The aim was to find the biaxial strain in the (001) plane for which the in-plane stress of TiO2 (I4_1/amd) equals 2.7 GPa to within 0.5 GPa. To this end, PBE calculations were run with SIESTA. For this search, computations are limited to the settings -2, -1, +1 and +2 %.

The first run, at -1 %, gave -2.5 GPa. So far the result is too low. It is known that more stretching needs more tensile stress. Accordingly, +2 % is chosen as the next setting, and 5.3 GPa is obtained.

A linear estimate from the two most recent runs gives about +1.0 %. Since +1 % is the nearest available setting, it was used. The result was 2.6 GPa. The tolerance is met, and the search is concluded with three runs in total.